# Finding the biaxial strain in the (10-10) plane at which AlInSbAs (P3m1) reaches a given volume per atom

At which biaxial strain in the (10-10) plane does the volume per atom of AlInSbAs (P3m1) reach 29.224 Å³, within 0.040 Å³? Calculations with PBEsol in VASP answer this. No setting other than -0.75, 0, +0.75 and +1.5 % can be run.

The first run, at 0 %, gives 28.693 Å³. The current value is too low. Stretching a crystal usually gives it more volume, so +1.5 % is the next choice, and it gives 29.242 Å³. At +1.5 %, 29.242 Å³ meets the target of 29.224 Å³, after two runs. Between the runs, an interpolation puts exactly 29.224 Å³ near +1.451 %.